**Finding the thickness of a film with (001) faces that gives WSi2 (I4/mmm) the wanted mean nearest-neighbour distance**

At which thickness of a film with (001) faces does the mean nearest-neighbour distance of WSi2 (I4/mmm) reach 2.5458 Å, within 0.0030 Å? We answer this with PBEsol calculations in the unnamed code. The workflow accepts only 3.9, 7.8, 11.7 and 15.6 Å as settings, so the answer has to come from this list.

Starting at 3.9 Å, we obtain 2.5139 Å. We begin at the edge of the range and get a value that is too low. This leaves one direction open, so we continue with 7.8 Å and obtain 2.5453 Å. This meets the target of 2.5458 Å within the tolerance, which ends the search after two runs.